## Target mean nearest-neighbour distance for TiSn2Se6 (single layer) and the biaxial strain in its plane that gets there

The question is at what biaxial strain in its plane the mean nearest-neighbour distance of TiSn2Se6 (single layer) reaches 2.6491 Å, to within 0.0020 Å. It is answered by calculations with PBEsol in VASP 6.6.1. Only 0, +1, +2 and +4 % are on offer as run settings.

The first run, at +1 %, gives 2.6244 Å. Because stretching a crystal usually moves its atoms apart, and the current value is too low, +2 % is the setting to try next. It gives 2.6323 Å. Drawing a straight line through the last two points puts the target near +4.1 %. We run the nearest available setting, +4 %, and get 2.6483 Å. Inside the tolerance, so no further runs are needed. Three runs in all.